Which of 8 crystals that contain tellurium has an effective hole mass of 0.29 mₑ, within 0.01 mₑ? The effective hole mass is calculated for one candidate at a time, with EV93 in VASP. Each crystal structure was first relaxed with r2SCAN, then used in these calculations. The band gap of every candidate is known from earlier calculations. Here they are.

```
candidate	band gap (eV)
In2TeS4 (I4/m)	1.94
MgZnAlCuTe4 (I-4)	1.78
MgHgTe2 (I-42d)	1.25
MgCd4Te3Se2 (R3m)	0.92
Mg2AlCuTe4 (I-42m)	1.87
Cd4HgTe3Se2 (R3m)	0.49
ZnCd4Te3Se2 (R3m)	0.88
Zn2AlCuTe4 (I-42m)	1.58
```

For crystals that contain tellurium, earlier results help. When the band gap is larger, the effective hole mass is mostly larger as well. The choice follows this trend.

1. First up: MgZnAlCuTe4, with an effective hole mass of 0.44 mₑ.
2. That is too high. So a crystal with a smaller band gap comes next: Zn2AlCuTe4, whose band gap is 1.58 eV. It gives 0.33 mₑ.
3. Too high. We move to a smaller band gap and pick MgHgTe2 (1.25 eV). The result is 0.29 mₑ.

It meets the tolerance. This crystal is the answer, found after three runs.